Finding a crystal with a given ionisation energy among films with (110) faces

I wanted to find which of 12 films with (110) faces has an ionisation energy of 4.237 eV, within 0.100 eV, calculating the ionisation energy for one candidate at a time with PBEsol in Quantum ESPRESSO. From earlier calculations I already have the mean nearest-neighbour distance for every candidate, as shown in the following table.

| candidate | crystal structure | film | mean nearest-neighbour distance (Å) |
|---|---|---|---|
| TiNiSi(110) | half-Heusler | 9.8 Å | 2.3280 |
| ZrTiO4(110) | Pmc2_1 | 10.7 Å | 1.8759 |
| ZnBeO2(110) | I-42d | 9.0 Å | 1.6857 |
| TaCrO4(110) | I4_1md | 9.3 Å | 1.9001 |
| NbCoO4(110) | C2/m | 3.6 Å | 1.8362 |
| SnO2(110) | rutile | 6.8 Å | 2.0137 |
| ZrPtSi(110) | half-Heusler | 10.7 Å | 2.5464 |
| Sb4Te3Se3(110) | P-1 | 14.0 Å | 2.7567 |
| TiO2(110) | C2/m | 10.7 Å | 1.8242 |
| Zn2GeO4(110) | I-42d | 12.6 Å | 1.8134 |
| SiO2(110) | C222_1 | 8.7 Å | 1.6198 |
| ScAsO4(110) | I4_1/amd | 4.8 Å | 1.7846 |

Among films with (110) faces, earlier results indicate that a larger mean nearest-neighbour distance usually comes with a lower ionisation energy. This tells me which candidate to try.

I began with ZrPtSi(110), whose ionisation energy I calculated as 3.903 eV. The result is below the target. Next came TiNiSi(110), with a smaller mean nearest-neighbour distance of 2.3280 Å, which gave 4.176 eV. That matches the target of 4.237 eV within the tolerance, so this is the crystal I was after.